The aim is to find, among 10 crystals of space group P3m1 that contain chlorine, one whose effective electron mass comes to 2.238 mₑ, within 0.008 mₑ. I ran PBEsol in GPAW for one candidate at a time.

The table below lists the minimum direct gap of each candidate, taken from earlier calculations.

| candidate | minimum direct gap (eV) |
|---|---|
| CuAgCl2 | 0.314 |
| CuAgBrCl | 0.313 |
| CsTiTlCl6 | 2.166 |
| Cu4BrCl3 | 0.500 |
| Cu2ICl | 0.434 |
| LiCuBrCl | 1.267 |
| Cu2BrCl | 0.476 |
| NaAgCl2 | 1.829 |
| LiAg2BrCl2 | 1.667 |
| Ca2SbCl | 1.363 |

The choice of candidates follows earlier results for crystals of space group P3m1 that contain chlorine: there, those whose minimum direct gap is larger mostly have an effective electron mass that is larger as well. I calculated Cu2ICl first. The result was 0.185 mₑ. Since the result was too low, the next candidate needed a larger minimum direct gap. I chose NaAgCl2, with 1.829 eV, and got 0.368 mₑ. Too low. I picked CsTiTlCl6 next, with a larger minimum direct gap of 2.166 eV, and obtained 2.233 mₑ. The value is close enough to 2.238 mₑ, so this crystal is the one I wanted, found after three runs.